Finding the share of Se replaced by S that gives CdSe (zinc blende) the wanted effective hole mass

For CdSe (zinc blende), I'm looking for the share of Se replaced by S that gives an effective hole mass of 0.15 mₑ ± 0.01 mₑ, using PBE+D4 in CP2K 2026.2. The settings we could run are 0, 25, 50, 75 and 100 %. Nothing in between was computed.

First run at 75 %: 0.24 mₑ. That's too high, and one run doesn't show which way to go, so the next is at 100 %. It gives 0.28 mₑ. Drawing a straight line through the last two results puts the target near 19 %. I ran the nearest setting, 25 %, and got 0.17 mₑ. A straight line through the last two runs reaches the target at about 11 %. The nearest available setting is 0 %, which gives 0.15 mₑ. This one is inside the tolerance, and the search ends with four runs.